Selecting from films that contain strontium by electron affinity

This search looks through 9 films that contain strontium for an electron affinity of 3.812 eV, within 0.070 eV. I ran r2SCAN+D3(BJ) calculations in the unnamed plane-wave code for one candidate after another.

From earlier calculations I already have the mean nearest-neighbour distance for every candidate, as shown in the following table.

| candidate | crystal structure | film | mean nearest-neighbour distance (Å) |
|---|---|---|---|
| Sr2HfSnO6(100) | I4/m | 11.3 Å | 2.114 |
| RbSrCO3F(11-20) | P-6m2 | 10.5 Å | 1.839 |
| Sr2SnO4(110) | Cmce | 7.8 Å | 2.109 |
| Sr5TeSe4(001) | I4/m | 6.3 Å | 3.095 |
| Sr2N(11-20) | R-3m | 7.6 Å | 2.374 |
| SrAgBiSe3(010) | P2_1/m | 8.4 Å | 2.724 |
| SrCaO4(100) | I422 | 12.1 Å | 1.822 |
| SrCaSbI(110) | P4/mmm | 13.2 Å | 3.184 |
| SrO2(100) | Cmcm | 10.3 Å | 1.820 |

For films that contain strontium, earlier results show that a larger mean nearest-neighbour distance mostly goes with a larger electron affinity, and I choose the next candidate on that basis.

I started with Sr2HfSnO6(100) and obtained 2.992 eV. Since the value falls short of the target, I took SrAgBiSe3(010), whose mean nearest-neighbour distance is larger at 2.724 Å. The result was 3.764 eV. That matches the target of 3.812 eV within the tolerance, so this is the crystal I was after.